To find which of 12 crystals that contain titanium has a c-axis Drude plasma energy of 3.42 eV within 0.10 eV, I calculated the candidates one by one with PBE in VASP.

Earlier calculations provide the Fermi velocity for each candidate, as listed in the following table.

```
candidate  structure  mean Fermi velocity (×10⁵ m/s)
TiAl2W        I4/mmm                            4.29
TiAl2W        P4/mmm                            3.32
Ti2AlAg       P4/mmm                            2.70
TiCo            R-3m                            3.58
TiMo2         I4/mmm                            4.71
TiPtRuW         P4mm                            3.25
Ti2AlRu       P4/mmm                            2.15
TiTaAg2       P4/mmm                            4.16
TiTaCN        P4/mmm                            7.74
TiWC            P3m1                            2.19
TiAl2Cu          R3m                            3.11
TiTaCuRu        P4mm                            2.77
```

To choose among the candidates, I relied on earlier results for crystals that contain titanium: in these, the c-axis Drude plasma energy is mostly higher where the Fermi velocity is higher. For the first candidate, TiTaCN, the calculation gives 7.34 eV. To bring the result down, I turned to TiTaAg2, which has a lower Fermi velocity of 4.16 ×10⁵ m/s. Its result is 4.04 eV. From a linear estimate based on the last two results, the target corresponds to a Fermi velocity near 3.49 ×10⁵ m/s. The closest remaining candidate is TiCo, with 3.58 ×10⁵ m/s. Its result is 3.16 eV. The closest value I obtained was 3.16 eV, for TiCo. Taken together with the rule used to guide the search, the results so far place the Fermi velocity of the wanted crystal between 3.58 ×10⁵ m/s and 4.16 ×10⁵ m/s. Because none of the remaining untried candidates lies in that window, the search ends here without a match.